The task is to find, among 10 crystals of space group Pbcn that contain oxygen, a crystal with a lattice parameter c of 5.10 Å, within 0.03 Å. Candidates are calculated one at a time with PBEsol in VASP.

For every candidate, the mean atomic mass is known in advance, as listed here.

```
candidate  mean atomic mass (u)
GeO2                       34.9
Ga2O3                      37.5
SiO2                       20.0
MgNb2O6                    34.0
Y2O3                       45.2
HfO2                       70.2
TiO2                       26.6
In2O3                      55.5
VO2                        27.6
CrO2                       28.0
```

Among crystals of space group Pbcn that contain oxygen, those with a higher mean atomic mass have mostly had a larger lattice parameter c in earlier results, and the search uses this as a guide.

The first candidate is CrO2, with a calculated lattice parameter c of 4.82 Å. The result is too low. The next candidate, Ga2O3, has a higher mean atomic mass (37.5 u) and gives 5.12 Å. The result agrees with the target of 5.10 Å within the tolerance. The search ends with this crystal.